We look for the biaxial strain in the (001) plane that brings the effective hole mass of HBr (Cmc2_1) to 1.28 mₑ, within 0.01 mₑ, using r2SCAN+D3(BJ) calculations in GPAW 26.7.0. We can compute the crystal only at -2.4, -1.2, 0, +1.2 and +2.4 %.

The search opens at 0 % with a result of 1.19 mₑ.
That is too low, and one run does not show which way to go, so we try +2.4 %. It gives 1.28 mₑ.
This result lies close enough to the target of 1.28 mₑ, and the search ends after two runs.